# Finding the biaxial strain in the (11-20) plane that gives LiO (P6_3/mmc) a desired minimum direct gap

We ask at which biaxial strain in the (11-20) plane the minimum direct gap of LiO (P6_3/mmc) reaches 2.81 eV, within 0.01 eV, and answer this with r2SCAN calculations in the unnamed plane-wave code. Runs are available at -1, 0, +1 and +2 % and at no other settings.

Beginning at +2 %, we find 2.71 eV. Because the first run was already at a limit of the range and came out too low, the remaining choices all fall on one side. 0 % was next in line and produced 2.84 eV. The results at 0 % and +2 % lie on either side of the target, so +1 %, which lies between them, is the next setting to try. It gives 2.77 eV. The target of 2.81 eV is bracketed by the results for 0 % and +1 %, adjacent settings, but both miss the tolerance. The best available choice is 0 %, giving 2.84 eV. Drawing a straight line between the two results, the target would be reached at about +0.4 %.